For Si2GeO6 (C222), the biaxial strain in the (010) plane is varied until the volume per atom is within 0.1 Å³ of 15.3 Å³. All runs use rigid-ion Morse in LAMMPS 22 Jul 2025. Calculations are available only at 0, +1, +2 and +3 %.

The search starts at 0 %, which gives 14.9 Å³. The current value is too low. Since stretching a crystal usually gives it more volume, the next setting is +1 %, which gives 15.0 Å³. The change was in the right direction but short of the target. At +3 %, the result is 15.3 Å³. With 15.3 Å³ at +3 %, the target of 15.3 Å³ is met after three runs.